Here is the search for a longitudinal speed of sound of 6.55 km/s, within 0.20 km/s, among 15 crystals of four elements. The longitudinal speed of sound was calculated for one candidate at a time, with r2SCAN in the unnamed code.

The table below gives the volume per atom for each candidate, taken from earlier calculations.

| candidate | structure | volume per atom (Å³) |
|---|---|---|
| ZrTaNb2N4 | P-6m2 | 10.9 |
| ZnCd2HgTe4 | Cm | 33.5 |
| Ba2SrHf3O9 | P4/mmm | 14.4 |
| Zr2HfNbN4 | I-4m2 | 11.6 |
| K3NaTe2O8 | P-3m1 | 17.3 |
| K2TaBiO6 | Fm-3m | 13.5 |
| SrMnWO6 | P312 | 13.3 |
| HfVMoC2 | R3m | 12.0 |
| Zr4NiPd3Sn4 | P-43m | 20.8 |
| Mg2TaSb3O12 | Cmm2 | 11.3 |
| FeCu3Se2S2 | Cmm2 | 20.0 |
| SrTiNiAs2 | I-4m2 | 20.3 |
| SiGeSnO6 | P1 | 14.4 |
| ScAlGa2N4 | P-42m | 11.9 |
| TaVWC2 | R3m | 11.4 |

Among crystals of four elements, a larger volume per atom usually goes with a lower longitudinal speed of sound, at least in earlier results. That steered which candidates I picked. First up was SiGeSnO6, at 3.85 km/s. Being below the target, this pointed towards a smaller volume per atom, so I took ZrTaNb2N4 next, with a volume per atom of 10.9 Å³, and got 7.70 km/s. A straight line through the last two results puts the target at a volume per atom of about 11.9 Å³. Of those left, ScAlGa2N4 comes nearest with 11.9 Å³, and it gave 7.88 km/s. ScAlGa2N4 went the wrong way, contrary to the rule of thumb, which shows that the volume per atom is not the whole story. With the result too high, I turned to K2TaBiO6, which has a larger volume per atom (13.5 Å³), and obtained 6.63 km/s. This crystal fits the target, so no further candidates needed checking.